At what pressure does the lattice parameter b of Ni3Sn4 (C2/m) reach 4.10 Å, to within 0.01 Å? We answer this with calculations using SevenNet-0 in SevenNet. We are restricted to the settings 0, 1.5, 3 and 6 GPa, and no other runs can be performed.

Our first run is made at 6 GPa, and it gives 4.00 Å. At this stage the value is too low. It is known that pressure usually shortens the lattice parameters, and so the setting 3 GPa should bring the value closer to the target. The run gives 4.04 Å. A straight line through the last two runs reaches the target at about -1.5 GPa. The nearest available setting is 0 GPa, and it gives 4.10 Å. Since this is close enough to the target of 4.10 Å, no further runs are needed.